## A search among crystals of the CsCl type for a given volume per atom: progress report

We are looking for a crystal among 14 crystals of the CsCl type whose volume per atom is 23.4 Å³, to within 0.8 Å³. Each candidate is calculated with PBE in VASP, one after the other.

Below is the mean atomic mass of each candidate, which is available before any of the new calculations.

```
candidate  mean atomic mass (u)
BaBi                      173.2
SnO                        67.4
LiCl                       21.2
BN                         12.4
MgTl                      114.3
BaS                        84.7
ScCd                       78.7
GaO                        42.9
YNb                        90.9
GaSb                       95.7
GaAs                       72.3
AlN                        20.5
HfGe                      125.6
GaP                        50.3
```

Within crystals of the CsCl type, earlier results link a higher mean atomic mass to a larger volume per atom in most cases. This relation shapes the choice of candidates. We started with GaAs, which gives 19.2 Å³. Too low. We therefore moved to a higher mean atomic mass and took YNb, with 90.9 u. It yields 23.5 Å³. This crystal is the one we were looking for, so the search stops here.